## Biaxial strain in its plane and the mean nearest-neighbour distance of HfTaSe2S2 (single layer)

For HfTaSe2S2 (single layer), the question was at which biaxial strain in its plane its mean nearest-neighbour distance would equal 2.525 Å, within 0.001 Å. It was answered with LDA calculations run in GPAW 26.7.0. Only 0, +1.2, +2.4 and +4.8 % were available as settings for the runs.

The starting point was +1.2 %, where the value came out as 2.504 Å. The last value was too low. The next setting, +4.8 %, was taken from the side indicated by the fact that stretching a crystal usually moves its atoms apart, and the run gave 2.525 Å. This met the target within the tolerance. In all, two runs were made.